Tuning the mean nearest-neighbour distance of GaBP2 (P-4m2) by pressure

We searched for the pressure that brought the mean nearest-neighbour distance of GaBP2 (P-4m2) to 2.083 Å, to within 0.005 Å, using SCAN calculations in VASP 6.6.1. Only a fixed set of settings was available for the simulations: 0, 5, 10, 15 and 20 GPa.

The search began at 20 GPa, which gave 2.016 Å.
The value so far was too low. Since pressure usually brings the atoms closer together, the next run used 10 GPa, which gave 2.056 Å.
According to a linear estimate from the last two points, the target lay at about 3.2 GPa. The run at 5 GPa, the nearest setting, gave 2.081 Å.
That was close enough to 2.083 Å, and the search ended after three runs.